A search over the pressure for the mean nearest-neighbour distance of HfSnO4 (P-4m2)

Using PBEsol as run in VASP, calculations are performed for HfSnO4 (P-4m2) at several values of the pressure until its mean nearest-neighbour distance lies within 0.0010 Å of 2.0221 Å. For this question, the available settings are 0, 5, 10, 15 and 20 GPa. Runs at any setting in between cannot be made.

The search begins at 0 GPa, where the result is 2.0375 Å. So far the value is too high. Since pressure usually brings the atoms closer together, the next setting should lie on the side that corrects this, and 5 GPa was chosen. It gave 2.0314 Å. Since the target has not yet been reached but the direction is correct, the next calculation goes further, to 15 GPa, and gives 2.0200 Å. The runs at 5 GPa and 15 GPa fall on either side of the target, and so 10 GPa, lying between them, is chosen next. It yields 2.0255 Å. No available setting meets the target. The neighbouring settings 10 GPa and 15 GPa give results on either side of 2.0221 Å, but both lie outside the tolerance. Of the two, 15 GPa comes closer, with 2.0200 Å, and a linear interpolation between them places the target at about 13.1 GPa.